The question addressed here is at which strain along [1-100] under uniaxial stress the density of HfCo6Ge6 (P6/mmm) reaches 9.389 g/cm³, within 0.005 g/cm³. It is answered by SevenNet-l3i5 calculations in SevenNet 0.13.0. The available runs are restricted to -2.4, -1.6, -0.8 and 0 %, and no intermediate settings can be computed.

Starting at −1.6 %, the calculation returns 9.423 g/cm³.

The current value is too high. It is known that stretching a crystal usually lowers its density. The search therefore moves to 0 %, which yields 9.359 g/cm³.

The straight line through the two most recent results meets the target at roughly −0.75 %. At −0.8 %, the nearest setting that can be used, the calculation gives 9.392 g/cm³.

The target, 9.389 g/cm³, is thus reached within the tolerance after three runs.

For reference, the runs described above are tabulated below in the sequence in which they were carried out.

| strain (%) | density (g/cm³) |
|---|---|
| −1.6 | 9.423 |
| 0 | 9.359 |
| −0.8 | 9.392 |